## Finding the pressure that gives AlGa6InSb8 (F-43m) a chosen minimum direct gap

Let me now determine at which pressure the minimum direct gap of AlGa6InSb8 (F-43m) equals 0.556 eV to within 0.010 eV. I calculate it with r2SCAN, running VASP 6.6.1. The runs I have available cover 0, 0.5, 1, 1.5 and 2 GPa and nothing in between.

At 0.5 GPa I obtain 0.413 eV.

Too low, then. I do not yet know which way to move, so I try 1 GPa, which gives 0.463 eV.

From a straight line through the two latest points I estimate about 1.93 GPa. So I run at 2 GPa, the nearest setting available, and find 0.554 eV.

This is close enough to the target of 0.556 eV, and the search ends after three runs.

For reference, here are all of these runs in the order I carried them out.

\begin{tabular}{lr}
\hline
pressure (GPa) & minimum direct gap (eV) \\
\hline
0.5 & 0.413 \\
1 & 0.463 \\
2 & 0.554 \\
\hline
\end{tabular}